Target: a maximum gap near the Fermi level of 0.376 eV, within 0.060 eV. Candidates: 9 point defects in crystals that contain silicon. Method: PBEsol in GPAW, one candidate per run. Each candidate has a distance to the site's neighbours from earlier calculations. These are listed below.

| candidate | crystal structure | defect | mean distance to neighbours (Å) |
|---|---|---|---|
| SiO2 | I4_1/amd | Ge-doped, cell of 30 atoms | 1.87 |
| TiSiC2 | P3m1 | 12.5% V, +2% biaxial strain in the (0001) plane | 1.96 |
| ZnSiN2 | P3m1 | 25% In, −0.75% biaxial strain in the (0001) plane | 2.09 |
| Si6Ge | Cm | Sn-doped, cell of 28 atoms | 2.54 |
| HfSi4GeN8 | F-43m | 12.5% O | 2.03 |
| SrSi6N8 | Imm2 | 12.5% C | 1.79 |
| Si | diamond | Al-doped, cell of 32 atoms | 2.43 |
| Si3SnC4 | P3m1 | Sb-doped, cell of 32 atoms | 2.11 |
| Si5Sn | Imm2 | C-doped, cell of 30 atoms | 2.00 |

Earlier results for point defects in crystals that contain silicon show that those with a larger distance to the site's neighbours mostly have a smaller maximum gap near the Fermi level. This guides the choice of candidates. For Ge-doped SiO2, the first candidate, the maximum gap near the Fermi level is 5.106 eV. Above target, so the next candidate is Sn-doped Si6Ge, with a larger distance to the site's neighbours of 2.54 Å. It gives 0.389 eV. This matches 0.376 eV within the tolerance. The search ends here.